## Finding the strain along [010] under uniaxial stress that gives Ba2TiSnO6 (Amm2) a chosen volume per atom

At what strain along [010] under uniaxial stress does the volume per atom of Ba2TiSnO6 (Amm2) come to 14.350 Å³, within 0.020 Å³? I answered this with PET-OMat-S calculations in UPET 0.3.1. In practice, runs were possible at the following settings and no others: -1.5, 0, +1.5 and +3 %.

Starting at 0 % gives a value of 14.196 Å³.

It is known that stretching a crystal usually gives it more volume. As the result up to this point was too low, this pointed towards +1.5 %, which gave 14.338 Å³.

This lies close enough to the target of 14.350 Å³, and the search was therefore stopped after two runs.